Which of 11 crystals that contain chlorine has a longitudinal speed of sound of 2.338 km/s, to within 0.060 km/s? To answer this, the longitudinal speed of sound is calculated candidate by candidate with MACE-MPA-0, using MACE 0.3.16. The candidates are listed below together with their mean atomic mass, which is known beforehand.

<table>
<tr><th>candidate</th><th>structure</th><th>mean atomic mass (u)</th></tr>
<tr><td>LiCrAsCl</td><td>P3m1</td><td>42.3</td></tr>
<tr><td>CsHgCl3</td><td>cubic perovskite</td><td>88.0</td></tr>
<tr><td>CaCdAsCl</td><td>P-6m2</td><td>65.7</td></tr>
<tr><td>NaLi5MnCl8</td><td>Immm</td><td>26.4</td></tr>
<tr><td>Na3BrCl2</td><td>P-6m2</td><td>36.6</td></tr>
<tr><td>Na2Li4MnCl8</td><td>I4/mmm</td><td>27.5</td></tr>
<tr><td>Na4Cl3F</td><td>Pm-3m</td><td>27.2</td></tr>
<tr><td>CsRbAgAsCl6</td><td>F-43m</td><td>61.4</td></tr>
<tr><td>CuCl</td><td>zinc blende</td><td>49.5</td></tr>
<tr><td>ErBi2ClO4</td><td>P4/mmm</td><td>85.6</td></tr>
<tr><td>Cs2SnCl6</td><td>Fm-3m</td><td>66.4</td></tr>
</table>

For crystals that contain chlorine, earlier results indicate that a higher mean atomic mass mostly comes with a lower longitudinal speed of sound, so the next candidate is picked accordingly. The first candidate is Na3BrCl2, for which the longitudinal speed of sound comes out as 3.552 km/s. Since the result lies above the target, we turn to a crystal with a higher mean atomic mass, namely Cs2SnCl6 at 66.4 u. It gives 2.318 km/s. The crystal therefore matches the target within the tolerance and is the one the search was looking for.